### Picking out a crystal of wanted change in volume per atom from point defects in crystals that contain molybdenum

Which of 9 point defects in crystals that contain molybdenum has a change in volume per atom of -4.250 %, within 0.100 %? We calculate the change in volume per atom one candidate at a time with rev-vdW-DF2 in VASP. Known values of the distance to the site's neighbours, taken from earlier calculations, are given for all candidates in the table.

| candidate | crystal structure | defect | mean distance to neighbours (Å) |
|---|---|---|---|
| MoTeSe | P-3m1 | P-doped, +1.2% biaxial strain in the (0001) plane, cell of 24 atoms | 2.43 |
| NbMoTe4 | P-6m2 | Al-doped, cell of 24 atoms | 2.80 |
| WMo2Te6 | P3m1 | Re-doped, cell of 36 atoms | 2.70 |
| WMoSe3S | P3m1 | As-doped, cell of 24 atoms | 2.54 |
| TaMo3S8 | P-6m2 | 12.5% N | 2.04 |
| Mo2TeSe2S | P3m1 | 25% Br | 2.71 |
| WMo3Te8 | Pm | Se-doped, cell of 24 atoms | 2.54 |
| Mo4Te5S3 | Pm | As-doped, cell of 24 atoms | 2.56 |
| W3MoSe4S4 | Pm | P-doped, cell of 24 atoms | 2.42 |

For point defects in crystals that contain molybdenum, earlier results mostly pair a larger distance to the site's neighbours with a larger change in volume per atom. Candidates are picked with this in mind.

A first run on Se-doped WMo3Te8 yields -0.783 %. With the result too high, we turn to TaMo3S8 with 12.5% N, which has a smaller distance to the site's neighbours (2.04 Å). Result: -4.309 %. This crystal is the one sought, so the search ends after two runs.